Target: a transverse strain of 0.579 % for ZrHfO4 (Pc), within 0.060 %. Setting: strain along [010] under uniaxial stress. Method: LDA in SIESTA 5.4.2. Calculations are available only at -2, -1, +1 and +2 %.

A first run at +2 % yields -0.565 %. Because a crystal that is stretched in one direction usually shrinks across it, a result that is too low points to +1 %. That setting gives -0.289 %. Drawing a straight line through the last two results points to about -2.1 %. At the nearest setting, -2 %, the result is 0.568 %. The result lies within the tolerance. The search ends after three runs.